# Adjusting strain along [100] under uniaxial stress to reach a target transverse strain in SiGe (Imm2)

Calculations with PET-MAD-S 1.6 in UPET 0.3.1 are used to find at which strain along [100] under uniaxial stress the transverse strain of SiGe (Imm2) equals 0.19 %, within 0.04 %. Calculations are available only at -1.6, -0.8, +0.8 and +1.6 %.

A first run at -1.6 % yields 0.37 %. So far the value is too high. It is known that a crystal that is stretched in one direction usually shrinks across it, and this points to +0.8 % as the next setting. The calculation there gives -0.19 %. A linear estimate from the two latest runs gives about -0.83 %. Running at -0.8 %, the closest available setting, yields 0.19 %. This meets the target of 0.19 % within the tolerance, which ends the search.